Looking for a target density among crystals that contain germanium

So we have 16 crystals that contain germanium to pick from. Target density: 6.078 g/cm³, tolerance 0.200 g/cm³. Calculations are SevenNet-l3i5 in SevenNet 0.13.0, one crystal at a time.

We don't have to calculate the mean atomic mass. It's already known for every candidate:

| candidate | structure | mean atomic mass (u) |
|---|---|---|
| LaAlGe | I4_1md | 79.51 |
| HfGeO4 | Pc | 52.52 |
| NbWMo2Si4Ge4 | P1 | 72.63 |
| GeSnO4 | Pmn2_1 | 42.56 |
| SiGeO4 | Cmmm | 27.45 |
| SrGeH2O4 | I-42d | 28.28 |
| ZnAg2GeSe2S2 | Fmm2 | 71.98 |
| Ge3Sn4C | P-43m | 88.09 |
| SiGePb2O8 | Pmmm | 53.59 |
| V4Co2Ni2Si3Ge | Fmm2 | 49.66 |
| Ge2OF5 | C2/m | 32.03 |
| Ru4Si3Ge | P2_1 | 70.15 |
| Si3GeO8 | P321 | 23.74 |
| SiGe | R-3m | 50.36 |
| SiGeO4 | P321 | 27.45 |
| GeBi2Te4 | I-4m2 | 143.00 |

Here is a useful trend. Among crystals that contain germanium, when the mean atomic mass is higher, the density is mostly higher too. Earlier results show this. We follow it.

We start with Ru4Si3Ge. Its density comes out at 8.487 g/cm³.

Above target. Next is Ge2OF5, whose mean atomic mass is lower, at 32.03 u. We get 4.444 g/cm³.

From the last two points, a straight line gives a mean atomic mass of roughly 47.44 u. V4Co2Ni2Si3Ge is closest among the rest, at 49.66 u. We get 6.024 g/cm³.

This crystal fits. The search ends here.